The aim of this series is to determine at which thickness of a film with (110) faces the band gap of ZnSe (zinc blende) reaches 1.55 eV, within 0.01 eV. Calculations with LDA in GPAW are used to answer this. The structures used here were relaxed beforehand with r2SCAN. It should be noted that results can be obtained only at 6, 8, 10 and 12 Å.

The initial run was made at 8 Å and produced 1.76 eV. As the value is too high and the direction of the dependence is not yet known, a second run followed at 6 Å, with the result 1.82 eV. The last step went in the wrong direction, so the next run was made on the other side, at 12 Å. It gave 1.55 eV. This value agrees with the target of 1.55 eV within the tolerance, and the search ends here.